Using VASP with PBE, I determine which of 8 crystals that contain cobalt has a net spin moment per atom outside the frozen 4f shells of 0.803 μB, to within 0.030 μB, by calculating one candidate after another.

The table below lists the volume per atom of each candidate, taken from earlier calculations.

```
candidate	volume per atom (Å³)
Nd2Ga2Co15 (R-3m)	13.30
Tb12FeCoBi4 (Pm)	28.22
Dy2CdCo2 (Pbam)	19.81
Pr3Co13B2 (P6/mmm)	13.40
Dy4CoRh6Si6 (Im-3m)	16.67
HoCo4Pb6 (I-42m)	21.29
Sm2DyCo2P2 (Pbcm)	18.55
DyGa2Fe2Co (P6/mmm)	15.37
```

Guide for the search: among crystals that contain cobalt, earlier results show that a larger volume per atom mostly comes with a smaller net spin moment per atom outside the frozen 4f shells. Run 1: Nd2Ga2Co15, with a net spin moment per atom outside the frozen 4f shells of 1.098 μB. Too high. The next candidate has a larger volume per atom: DyGa2Fe2Co (15.37 Å³). The result is 0.784 μB. With this crystal the target is met, and I end the search after two runs.